Target: shear modulus = 67 GPa ± 3 GPa. Candidates: 11 crystals of space group Pm. Method: PET-OMat-S in UPET, one candidate per run.

Values of volume per atom for the candidates, from earlier calculations:

```
candidate	volume per atom (Å³)
ScAlGa4In2As8	25.889
Al3In5Sb6P2	31.209
ZrSi7Ge3C5	13.748
Pt2Ir2Si3Ge	15.283
Ni4PdPt3Si8	13.764
CoPd3Pt4Si8	14.774
Ta4Nb3MoC6	12.371
ZrIrMo2Si4	14.997
Al6Sb4AsP	27.316
Mn3PdIrMo3	13.606
Ti2PtIrSi4	14.659
```

Among crystals of space group Pm, a larger volume per atom has in earlier results mostly gone with a lower shear modulus. The choice of candidates follows this rule.

1. The first run, on Mn3PdIrMo3, yields 88 GPa.
2. Too high. Next: Pt2Ir2Si3Ge, with a larger volume per atom (15.283 Å³). Result: 75 GPa.
3. The value is above the target, which calls for a larger volume per atom. ScAlGa4In2As8, at 25.889 Å³, gives 25 GPa.

Search for 67 GPa: closed without a match. The volume per atom sought lies between 15.283 Å³ and 25.889 Å³, as inferred from the results so far and from the search rule. No remaining candidate lies in that interval. Best result: 75 GPa, for Pt2Ir2Si3Ge.